Using AM05 in SIESTA 5.4.2, runs on NiW (P4/mmm) are made at several values of shear strain between [100] and [001] until the mean nearest-neighbour distance comes to 2.615 Å, within 0.002 Å. Only the settings 0, +1.2, +2.4 and +3.6 % were available for the calculations.

At 0 %, the result was 2.626 Å.

Because the first run was made at the extreme setting and its result was too high, the search can proceed in one direction only. The run at +2.4 % followed and gave 2.604 Å.

According to a linear estimate based on the last two runs, the target lies at about +1.2 %. The nearest possible setting is +1.2 %, and it gave 2.615 Å.

This result falls within the accepted tolerance around the target of 2.615 Å. No further setting was tested.